The aim is to find the share of O replaced by Se at which VO2 (rutile) has a lattice parameter a of 4.53 Å, within 0.03 Å. Method: r2SCAN in the unnamed code. Calculations can be done at 0, 6.25, 12.5 and 25 % and at no other setting.

The search starts at 6.25 %, with a result of 4.86 Å.

The value is above the target. With one run the direction is unknown, so a second run follows at 25 %. It gives 5.11 Å.

The direction was wrong, so the next run is at 0 %, on the other side. It gives 4.54 Å.

The result lies within the tolerance, so no further run is needed.